**Searching over biaxial strain in the (0001) plane for a target band gap in Mg2ZnO3 (P-3m1)**

Using PBE+D3(BJ) in SIESTA, I searched for the biaxial strain in the (0001) plane that brings the band gap of Mg2ZnO3 (P-3m1) to 2.862 eV, within 0.010 eV. The available settings are 0, +1, +2 and +3 %. No runs are possible between or beyond these values.

The first run, at 0 %, gave 3.147 eV. My first run used a setting at one end of the available range, and its value was already too high. That left only the settings on one side, so I ran +1 % next, which gave 3.071 eV. The last two runs put the target at about +3.8 % on a straight line. At +3 %, the nearest available setting, I got 2.862 eV. Since this lies within the tolerance, no further runs were needed. The search took three runs in total.